## Matching the Debye temperature to a target across crystals that contain selenium

The goal is a Debye temperature of 180.6 K, to within 10.0 K, among 15 crystals that contain selenium. Candidates are calculated one after another with HSE06 in VASP. For all candidates, the mean atomic mass is known in advance:

```
candidate           mean atomic mass (u)
CdSe (wurtzite)                    95.69
Mg2SeS (P-4m2)                     39.91
GaCuSe2 (I-42d)                    72.80
Ga4Si2SeS (I-4)                    55.76
GaBiSeO6 (P312)                    50.41
Ag2Se (Pn-3m)                      98.24
Ga2CuAgSe4 (I-4)                   78.34
MgSe (zinc blende)                 51.64
Al4SeCN2 (I-42m)                   28.37
Cd4TeSeS2 (I-4)                    90.04
Mg2InAgSe4 (I-42m)                 73.40
Al2CuAuSe4 (I-4)                   78.80
AlCuSe2 (I-42d)                    62.12
CaMgInAgSe4 (I-4)                  75.37
AlCd2AgSe4 (I-42m)                 84.44
```

Guide for the choice: in earlier results for crystals that contain selenium, the Debye temperature was mostly lower where the mean atomic mass was higher.

1. The calculation for Mg2SeS, the first candidate, yields 306.7 K.
2. Above the target. Next is Ga4Si2SeS, whose mean atomic mass is higher at 55.76 u, with a result of 360.4 K.
3. With Ga4Si2SeS the result moved the wrong way, which shows that the mean atomic mass does not account for everything. Since that is too high, Al2CuAuSe4, with a higher mean atomic mass of 78.80 u, is next. Result: 243.9 K.
4. From the last two results, a linear estimate puts the target near a mean atomic mass of 91.32 u. The next candidate is therefore Cd4TeSeS2, with 90.04 u. It gives 196.8 K.
5. Linear estimate: mean atomic mass ≈ 93.91 u. Closest remaining candidate: CdSe, at 95.69 u. Result: 187.0 K.

It meets the target 180.6 K, and the search ends with this crystal.